# Screening crystals of space group R-3m by maximum zone-centre phonon frequency without LO shift

The goal here is to find, among 12 crystals of space group R-3m, one with a maximum zone-centre phonon frequency without LO shift of 683.63 cm⁻¹, within 20.00 cm⁻¹. Candidates were calculated one after another with PBE in VASP. Below, each candidate is listed with its mean nearest-neighbour distance as found in earlier calculations.

```json
[
  {"candidate": "Ba2TeO", "mean nearest-neighbour distance (Å)": 3.068},
  {"candidate": "LiBiO2", "mean nearest-neighbour distance (Å)": 2.389},
  {"candidate": "ScAl2InN4", "mean nearest-neighbour distance (Å)": 2.141},
  {"candidate": "KBiS2", "mean nearest-neighbour distance (Å)": 2.959},
  {"candidate": "NaBiO2", "mean nearest-neighbour distance (Å)": 2.469},
  {"candidate": "YGaN2", "mean nearest-neighbour distance (Å)": 2.276},
  {"candidate": "TaAlO4", "mean nearest-neighbour distance (Å)": 2.064},
  {"candidate": "KBiO2", "mean nearest-neighbour distance (Å)": 2.546},
  {"candidate": "LiLuO2", "mean nearest-neighbour distance (Å)": 2.263},
  {"candidate": "Sn2TeSe", "mean nearest-neighbour distance (Å)": 3.098},
  {"candidate": "Cs2IF", "mean nearest-neighbour distance (Å)": 3.351},
  {"candidate": "Sc3In2N5", "mean nearest-neighbour distance (Å)": 2.279}
]
```

Earlier data on crystals of space group R-3m point the way here. Those with a larger mean nearest-neighbour distance mostly show a lower maximum zone-centre phonon frequency without LO shift.

The first candidate is LiLuO2, whose maximum zone-centre phonon frequency without LO shift comes out at 498.71 cm⁻¹. Below the target, so the search turns to a smaller mean nearest-neighbour distance. For TaAlO4, with a mean nearest-neighbour distance of 2.064 Å, the result is 681.11 cm⁻¹. The search is finished: this is the crystal that was sought, found after two runs.